We seek the strain along [001] under uniaxial stress at which BaSrHf2O6 (P4/mmm) attains a transverse strain of 0.219 % to within 0.040 %, determining it through PET-OMAD-S calculations in UPET. Only the settings -2.4, -1.2, +1.2 and +2.4 % are accessible to the calculations, which restricts the comparison to these points.

The first run, at +1.2 %, gives -0.218 %.

The result so far was too low, and since a crystal that is stretched in one direction usually shrinks across it, the next run used -1.2 %, which gave 0.225 %.

This value is within the tolerance of the target, so no further runs were needed, and the search was complete after two runs.